Searching crystals of space group P2_13 that contain selenium for a chosen elastic constant C11

Using PET-OMAD-S in UPET, we calculate the elastic constant C11 of 8 crystals of space group P2_13 that contain selenium one at a time until one reaches 151.4 GPa, within 5.0 GPa.

Earlier calculations give the volume per atom of each candidate, as listed in the following table.

```
candidate,volume per atom (Å³)
IrSbSe,19.7
NiBiSe,19.4
IrAsSe,17.5
PtBiSe,22.3
PdAsSe,18.8
NiAsSe,16.1
PdBiSe,22.0
Na3PSe3,24.3
```

Among crystals of space group P2_13 that contain selenium, a larger volume per atom has mostly gone together with a lower elastic constant C11 in earlier results, and the search makes use of this. Starting with NiBiSe, we obtain an elastic constant C11 of 159.2 GPa. Since the value is too high, we move to a crystal with a larger volume per atom, namely IrSbSe at 19.7 Å³. Its result is 261.8 GPa. The result for IrSbSe moved away from the target, against the rule of thumb, so the volume per atom is evidently not all that matters. The search continues. Being above the target, this result leads us to PtBiSe, which has a larger volume per atom of 22.3 Å³. The calculation returns 154.1 GPa. Since this result falls within the tolerance, this is the crystal that was sought, found after three runs.